The question here is which of 16 crystals that contain hafnium reaches a density of 6.76 g/cm³, give or take 0.30 g/cm³. We calculated the density one candidate at a time, using PET-MAD-S 1.6 in UPET 0.3.1.

For every candidate the mean atomic mass is already known, and we list it here.

| candidate | structure | mean atomic mass (u) |
|---|---|---|
| Hf4BN3 | Pm-3m | 96 |
| HfTaW2N4 | Pmm2 | 98 |
| Hf2Ta3C5 | Immm | 96 |
| HfCo2Si2 | I4/mmm | 71 |
| SrHfZn6Ge3 | P-6 | 80 |
| Zr2Hf2C3N | R3m | 74 |
| BaSrZrHfO6 | Pmmm | 59 |
| ZrHf2TiSi4 | Pm | 76 |
| ZrHfGeN | R3m | 89 |
| Cs2HfS3 | P2_1/m | 90 |
| ZrHfNbN3 | P3m1 | 67 |
| Hf3Si3N8 | Imm2 | 52 |
| ZrHf5C2N4 | C2/m | 89 |
| Hf5SnC6 | P-62m | 90 |
| ZrHf3O8 | Pmm2 | 63 |
| ZrHfCu | I4mm | 111 |

To pick candidates, we used a trend from earlier results for crystals that contain hafnium. There, a higher mean atomic mass mostly comes with a higher density.

We started with HfCo2Si2, which gives 8.96 g/cm³. The value is above the target, so we picked BaSrZrHfO6, which has a lower mean atomic mass (59 u). Its result is 6.81 g/cm³. So this is the crystal we were looking for.